Selecting from crystals that contain niobium by their maximum zone-centre phonon frequencies without LO shift

Calculations with PET-MAD-S 1.6, carried out in UPET 0.3.1 for one candidate after another, are used to find which of 9 crystals that contain niobium has a maximum zone-centre phonon frequency without LO shift of 224 cm⁻¹ within 20 cm⁻¹.

Values of the bulk modulus, known from earlier calculations, are available for all candidates and are gathered below.

```
candidate           bulk modulus (GPa)
Ta2NbCN2 (Amm2)                  271.5
HfTa2NbC4 (I4/mmm)               257.1
Nb2Ge2BiSb (P4mm)                109.5
ZrTaNb2N4 (P-6m2)                241.4
HfTiNbN3 (I4mm)                  234.6
TaNbN2 (P3m1)                    238.1
HfNbMo2 (P2/m)                   152.4
HfNb2WN4 (P-6m2)                 265.0
NbInS2O2 (Cmmm)                  124.6
```

Earlier results for crystals that contain niobium show that those with a higher bulk modulus mostly have a higher maximum zone-centre phonon frequency without LO shift. This trend guides the choice of candidates.

A first calculation, for ZrTaNb2N4, yields a maximum zone-centre phonon frequency without LO shift of 682 cm⁻¹. Being too high, the value points to a lower bulk modulus. Accordingly, Nb2Ge2BiSb (109.5 GPa) is calculated next, giving 233 cm⁻¹. Since this falls within the tolerance, the search is complete and this crystal is the answer.